The aim is to find the pressure at which the band gap of CO2 (rutile) reaches 8.947 eV, to within 0.020 eV. This is determined from calculations with TASK in VASP. Structural relaxation was carried out separately, with HSE06+D3, before these values were calculated. The settings open to calculation are limited to 0, 0.5, 1, 1.5 and 2 GPa.

The search begins at 0 GPa, which gives 9.387 eV.
A value above the target from the first run, taken at an end of the range, leaves only one direction open. Next in that direction is 0.5 GPa, with a result of 9.248 eV.
A linear estimate from the last two runs puts the target at roughly 1.58 GPa. The closest setting available is 1.5 GPa, and it gives 9.033 eV.
The last two runs, joined by a straight line, reach the target at approximately 1.90 GPa. The next run is therefore at 2 GPa, which gives 8.947 eV.
This meets the target within the tolerance, so the search is complete after four runs.